The question was at which share of O replaced by N the lattice parameter c of ZrSiO4 (I4_1/a) would reach 10.5051 Å, within 0.0020 Å, and we answered it with PBEsol calculations in the unnamed plane-wave code. Only the settings 0, 3.12, 6.25 and 12.5 % are admissible for the calculations.

At 6.25 %, the starting point, the calculation gave 10.4860 Å. Since the result was too low and one run said nothing about the direction, the next run went at 0 %. It came out at 10.4654 Å. Joining the last two results with a straight line pointed to about 12.0 % for the target. The run at 12.5 %, the nearest available setting, gave 10.5049 Å. So we had hit the target within the tolerance and stopped.